We want the biaxial strain in its plane that brings the mean nearest-neighbour distance of GaInSe2 (single layer) to 2.567 Å, give or take 0.001 Å. Calculations with PBEsol, run in GPAW, are used to find it. For reference, the available settings are -0.75, 0, +0.75 and +1.5 %, and no others.

Starting at 0 %, the result is 2.554 Å.
Because stretching a crystal usually moves its atoms apart, and the current value is too low, +0.75 % is the setting to try next. It gives 2.561 Å.
The last two runs, joined by a straight line, point to roughly +1.39 %. Running at +1.5 %, the nearest available, gives 2.567 Å.
Inside the tolerance, so no further runs are needed. Three runs in all.